**Crystals of space group R3m screened for a prescribed minimum direct gap**

This section describes a search among 14 crystals of space group R3m for a minimum direct gap of 2.4 eV, with a tolerance of 0.1 eV. Calculations are performed with HSE06 in VASP, one candidate at a time. These calculations were performed on structures that had already been relaxed at the r2SCAN level.

The following table gives the known mean atomic mass of every candidate.

| candidate | mean atomic mass (u) |
|---|---|
| MgGaInO4 | 39 |
| ZrTiSn2O6 | 47 |
| MgZnCd2O4 | 47 |
| KIO3 | 43 |
| Ga3In2N5 | 51 |
| ScInO3 | 42 |
| NaIO3 | 40 |
| NbCu3Se3S | 69 |
| ZnAlAsSe | 62 |
| AlGaSbAs | 73 |
| Ga5As3P2 | 64 |
| SrAsH | 55 |
| RbIO3 | 52 |
| ScAlN2 | 25 |

Among crystals of space group R3m, earlier results show that the minimum direct gap is mostly smaller where the mean atomic mass is higher. The candidates are chosen with this in mind.

The first candidate is ZrTiSn2O6, for which a minimum direct gap of 3.3 eV is obtained. The last result exceeds the target. A candidate with a higher mean atomic mass is therefore calculated: SrAsH (55 u), which yields 2.4 eV. This crystal is therefore accepted as the one looked for, and the search is concluded.